Selection of a crystal by mean nearest-neighbour distance from crystals that contain silicon

Which of 11 crystals that contain silicon has a mean nearest-neighbour distance of 1.6515 Å, within 0.0300 Å? We calculated the mean nearest-neighbour distance with Tersoff in LAMMPS 22 Jul 2025, one candidate at a time. Below, each candidate is listed together with its known mean atomic mass.

```
candidate	mean atomic mass (u)
Si5Ge (I-4m2)	35.51
Si5Ge7 (Cm)	54.07
SiO2 (Pna2_1)	20.03
Si5Ge (Imm2)	35.51
Si6Ge (R3m)	34.45
SiGe (R3m)	50.36
SiGe3 (P6_3mc)	61.49
Si2Ge (P-3m1)	42.93
SiGe3 (P3m1)	61.49
Si5Ge3 (Cmm2)	44.79
SiO2 (P2_1)	20.03
```

For crystals that contain silicon, earlier results indicate that the mean nearest-neighbour distance is mostly larger where the mean atomic mass is higher. The search made use of this relation.

The calculation for SiGe, taken first, gives 2.3827 Å.

With the value above the target, the search moved to SiO2 (Pna2_1), a crystal with a lower mean atomic mass (20.03 u), which gives 1.6372 Å.

As this value matches the target within the tolerance, the search ends with this crystal, after two runs in total.